We look among 13 crystals that contain oxygen for one with a minimum direct gap of 4.82 eV, to within 0.10 eV. Each candidate is calculated separately with PBE+D2 in Quantum ESPRESSO. Structural relaxation was done separately, with r2SCAN, ahead of the calculations reported here.

The candidates and their known mean atomic mass are listed below.

```
candidate          mean atomic mass (u)
Si2GeO6 (C222)                    24.98
YAlO3 (R32)                       32.78
SiGeO4 (P2_1/c)                   27.45
SiGe3O8 (C2/m)                    31.16
K3NaCr2O8 (P-3m1)                 26.59
Nb2O5 (Pbam)                      37.97
TiRuO3 (R3c)                      39.39
Nb2O5 (P2/m)                      37.97
Nb2O5 (I4/mmm)                    37.97
ScInCu2O4 (C2/m)                  43.86
V2CdO6 (C2/m)                     34.48
ZrO2 (P4_2/nmc)                   41.07
SiSn3O8 (C2/m)                    42.68
```

We rely on a trend seen earlier for crystals that contain oxygen: where the mean atomic mass is higher, the minimum direct gap is mostly smaller. This helps decide which candidate comes next.

Starting with K3NaCr2O8, we obtain 2.93 eV.

Since the value is too low, the next choice is Si2GeO6, whose mean atomic mass of 24.98 u is lower. It yields 4.83 eV.

This is close enough to the target, and the search among the candidates ends here after two runs.